The biaxial strain in the (001) plane at which SiGe4Sn (Imm2) reaches a chosen mean nearest-neighbour distance

We look for the biaxial strain in the (001) plane that brings the mean nearest-neighbour distance of SiGe4Sn (Imm2) to 2.501 Å, allowing a deviation of 0.002 Å. Each run uses SevenNet-l3i5 in SevenNet. Only the settings -2, -1, 0, +1 and +2 % are available for the runs, so the answer has to be one of these.

The first run, at -1 %, gives 2.482 Å.

It is known that stretching a crystal usually moves its atoms apart. Since the value so far is too low, this points the search toward 0 %, and that setting gives 2.491 Å.

The linear estimate from the last two runs is about +1.1 %. The closest setting we can use is +1 %, and there the result is 2.501 Å.

The search is therefore complete after three runs, with the result within the tolerance.